## Finding the biaxial strain in the (001) plane that gives Fe2As (P4/nmm) a chosen mean nearest-neighbour distance

The mean nearest-neighbour distance of Fe2As (P4/nmm) is to be brought to 2.4010 Å, within 0.0005 Å, by choosing the biaxial strain in the (001) plane. PBE calculations in VASP are used. Runs can be made at -0.75, 0, +0.75 and +1.5 % only.

A first calculation at +1.5 % yields 2.4105 Å.

The last result was too high. In general, stretching a crystal usually moves its atoms apart. This led to +0.75 % as the next setting, with a result of 2.4074 Å.

By a linear estimate, the target lies at about −0.80 %. The run is made at −0.75 %, the nearest possible setting. It yields 2.4010 Å.

This is close enough to the target. The search took three runs in all.